Matching a required density within a set of crystals of three elements

For 10 crystals of three elements, the aim is to find one with a density of 5.33 g/cm³ (tolerance 0.10 g/cm³). The density was obtained one candidate at a time, using SevenNet-l3i5+D3(BJ) in SevenNet.

For each candidate, the mean atomic mass is already available:

| candidate | structure | mean atomic mass (u) |
|---|---|---|
| AlBAs2 | Pmn2_1 | 46.91 |
| In2TeSe | P6_3mc | 109.05 |
| Li2CO3 | P6_3/mmc | 12.31 |
| Ga2TeSe2 | P1 | 85.00 |
| ZrGeO4 | I4_1/amd | 37.98 |
| Al2CS | R3m | 24.51 |
| GeSeS | Pc | 61.22 |
| AgAsO2 | C2 | 53.70 |
| ZrHf4Se10 | P-3m1 | 106.33 |
| AlInS3 | Cm | 47.60 |

Among crystals of three elements, mean atomic mass and density mostly rise together according to earlier results. This trend was used to pick the next candidate. The search begins with In2TeSe. Its density comes out as 5.52 g/cm³. This is too high, so a crystal with a lower mean atomic mass is taken next: ZrHf4Se10, with a mean atomic mass of 106.33 u. It gives 7.20 g/cm³. Contrary to the rule of thumb, ZrHf4Se10 moved the result away from the target. Mean atomic mass alone does not decide the outcome, and the search goes on. As the result is above the target, GeSeS was chosen next for its lower mean atomic mass (61.22 u). This gives 4.11 g/cm³. Taking the last two results as a straight line, the target corresponds to a mean atomic mass of roughly 79.03 u. Ga2TeSe2 (85.00 u) is the nearest remaining candidate, and 5.27 g/cm³ is obtained for it. This is therefore the crystal that was being looked for, with the target of 5.33 g/cm³ met within tolerance.